Using WC in SIESTA 5.4.2, we look for the strain along [0001] under uniaxial stress that brings the minimum direct gap of Li8PbO6 (R-3) to 2.188 eV, within 0.006 eV. Now, runs can be done at -1.6, -0.8, 0, +0.8 and +1.6 %, but not at any other setting.

First we try -1.6 %. That gives 2.318 eV. The first run lay at the limit of the available settings, and its value is too high. Of the settings left, -0.8 % is taken next. The result is 2.308 eV. Since the last step went the right way without reaching the target, +0.8 % is next, and it gives 2.247 eV. From the last two runs, a straight line suggests about +2.35 %. So +1.6 % is next, being the nearest we have, and it comes out at 2.188 eV. So we have hit the target of 2.188 eV within the tolerance, and it took four runs in total.